**The effective hole mass across crystals of three elements: locating a target value**

We search 14 crystals of three elements for one with an effective hole mass of 0.433 mₑ within 0.060 mₑ, calculating effective hole mass with r2SCAN in VASP for one candidate at a time.

The band gap of the candidates, known from previous calculations, is listed below.

| candidate | structure | band gap (eV) |
|---|---|---|
| CaTiN2 | I-42d | 3.03 |
| CsAlS2 | C2/c | 4.10 |
| ScNiSb | half-Heusler | 0.34 |
| BaBe2As2 | I4/mmm | 0.41 |
| Li12BiSb3 | Pm-3m | 0.87 |
| Sc2SO2 | I4/mmm | 2.17 |
| SnSiO4 | Pmmm | 2.59 |
| Si8GeSn3 | C2 | 0.49 |
| TiCdN2 | P3m1 | 0.94 |
| KIrS2 | P-3m1 | 1.55 |
| Hf3SnS8 | P2 | 0.53 |
| Cd7Te5Se2 | R3m | 0.72 |
| TaNbS5 | Pmm2 | 1.11 |
| ZnSiO3 | R-3c | 3.21 |

Earlier results for crystals of three elements show that a larger band gap mostly accompanies a larger effective hole mass. This trend guides the choice of candidates. For CaTiN2, the first candidate, the calculated effective hole mass is 1.182 mₑ. The next candidate, KIrS2, has a smaller band gap of 1.55 eV, chosen because the last result was too high. Its result is 0.955 mₑ. Since the result is too high, the next candidate has a smaller band gap. Hf3SnS8, with 0.53 eV, gives 0.408 mₑ. The crystal therefore matches the target of 0.433 mₑ within tolerance, after three runs.